This search covers 15 crystals that contain silicon. The target is an electronic permittivity of 6.317, with a tolerance of 0.200, and I calculate the candidates singly with PBEsol in the unnamed plane-wave code. Here are the known values of the band gap for the candidates, taken from earlier calculations.

```
candidate  structure  band gap (eV)
Ti2SiGeO8      I-4m2            2.8
CaMgSi2O6       C2/c            5.1
Lu2Si2O7      P2_1/m            4.9
Sr2SiGeO6      Fm-3m            1.4
SiO2              P1            5.8
Cd2SiGeO6         R3            2.0
SiO2            Pbca            5.7
HfSi7C8           Pm            1.7
HfZn2SiO6         R3            3.4
Si3N4         P6_3/m            4.2
Ge2SiN4          R3m            1.9
Si3N4           P31c            4.6
K2SiF6         Fm-3m            7.5
La2CdSiO6        R-3            3.8
Si3GeO8           P1            4.9
```

To choose the next candidate, I relied on earlier results for crystals that contain silicon: in these, a larger band gap mostly comes with a lower electronic permittivity.

The first candidate is HfZn2SiO6, with an electronic permittivity of 4.554. The value is below the target. I therefore chose HfSi7C8, with its smaller band gap of 1.7 eV, and got 8.610. Drawing a straight line through the two latest results suggests a band gap of roughly 2.7 eV. The closest remaining crystal is Ti2SiGeO8, at 2.8 eV, which yields 5.949. A straight line through the last two results puts the target at a band gap of about 2.6 eV. Of the remaining candidates, Cd2SiGeO6 comes nearest (2.0 eV), and it gives 4.454. The result for Cd2SiGeO6 moved away from the target, against the rule of thumb, so the band gap is not all that counts. I continue the search. Since the result is too low, I moved to Ge2SiN4, whose band gap is smaller at 1.9 eV. The result is 6.345. This crystal is the one that matches the target of 6.317, so the search is complete.